# Selecting a crystal with a target ionisation energy from films with (110) faces

From 13 films with (110) faces, a crystal with an ionisation energy of 5.309 eV, within 0.090 eV, was sought. Each candidate was calculated individually with LDA in GPAW 26.7.0. Earlier calculations had given the band gap of every candidate. These values are collected in the following table.

| candidate | crystal structure | film | band gap (eV) |
|---|---|---|---|
| AlP(110) | zinc blende | 9.6 Å | 0.924 |
| InSb(110) | – | 11 Å, Sb at the surface | 0.518 |
| Sc2Si2O7(110) | C2/m | 5.0 Å | 3.674 |
| AgGaS2(110) | I-42d | 4.0 Å | 2.441 |
| Si6PN5O3(110) | – | 14 Å, P at the surface | 1.867 |
| Pb2SeS(110) | P4/mmm | 6.0 Å | 1.269 |
| CdO(110) | zinc blende | 7.1 Å | 0.543 |
| ZnSnSb2(110) | I-42d | 4.4 Å | 0.441 |
| InAs(110) | zinc blende | 4.3 Å | 1.421 |
| SiC(110) | zinc blende | 6.2 Å, H-capped | 2.371 |
| ZnSe(110) | zinc blende | 7.9 Å | 1.881 |
| LiCl(110) | rock salt | 9.0 Å | 4.915 |
| K2Se3(110) | Cmc2_1 | 6.0 Å | 1.321 |

The choice was guided by earlier results for films with (110) faces, in which a larger band gap mostly went with a higher ionisation energy. The first candidate was Pb2SeS(110), for which the ionisation energy came out as 4.518 eV. The next candidate, AgGaS2(110), was chosen for its larger band gap of 2.441 eV, because the previous value was too low. It gave 6.485 eV. A straight line through the last two results placed the target at a band gap of about 1.740 eV. Of the remaining candidates, Si6PN5O3(110) came closest (1.867 eV) and gave 5.969 eV. A linear estimate from the two most recent results put the target near a band gap of 1.133 eV. The closest remaining candidate was K2Se3(110), with 1.321 eV, which yielded 4.398 eV. From the last two results, a straight line indicated a band gap of about 1.638 eV. Of the crystals not yet calculated, InAs(110) (1.421 eV) was closest and gave 5.261 eV. This crystal was therefore the one sought, and the search ended.